**Selecting from crystals that contain magnesium by minimum direct gap**

Task: among 12 crystals that contain magnesium, identify one whose minimum direct gap is 1.804 eV to within 0.200 eV. The minimum direct gap is obtained with PBEsol calculations in VASP 6.6.1, one crystal at a time. Each candidate's mean atomic mass is already available and is listed here.

| candidate | structure | mean atomic mass (u) |
|---|---|---|
| MgAl2O4 | spinel | 20 |
| Mg3Zn2S5 | I4/mmm | 36 |
| Mg6Te2Se3S | P3m1 | 56 |
| Mg3Cd3TeS5 | P3m1 | 58 |
| MgCdO2 | R-3m | 42 |
| MgGeO3 | Cm | 29 |
| MgSc2GeO6 | P2_1/c | 28 |
| MgCd3Te4 | R3m | 109 |
| Mg2SiGeO6 | R3 | 25 |
| MgZnCd2Te4 | P222_1 | 103 |
| MgZnO2 | I-42d | 30 |
| Sr2MgGe2O7 | P-42_1m | 38 |

Earlier results suggest that, for crystals that contain magnesium, a higher mean atomic mass usually comes with a smaller minimum direct gap, so we choose accordingly.

The calculation for MgSc2GeO6, taken first, gives 4.420 eV.

Too high, so Mg3Cd3TeS5 is tried next, with its higher mean atomic mass of 58 u. Result: 0.185 eV.

A straight line through the last two results puts the target at a mean atomic mass of about 47 u. Of those left, MgCdO2 is nearest (42 u) and gives 1.810 eV.

That matches the target within the tolerance, and the search is complete after three runs.